**Finding the strain along [0001] under uniaxial stress at which CoRh (R-3m) reaches a chosen density**

Using MACE with MACE-MPA-0, several runs were made to find the strain along [0001] under uniaxial stress at which CoRh (R-3m) has a density of 10.32 g/cm³, allowing a difference of 0.01 g/cm³. Calculations can only be carried out at the following settings: -0.8, 0, +0.8 and +1.6 %.

The value at 0 %, the first setting tried, is 10.37 g/cm³. The current result is too high. From physics it is known that stretching a crystal usually lowers its density. Following this, the next run used +0.8 % and gave 10.32 g/cm³. This meets the target of 10.32 g/cm³ within the tolerance, and the search ends.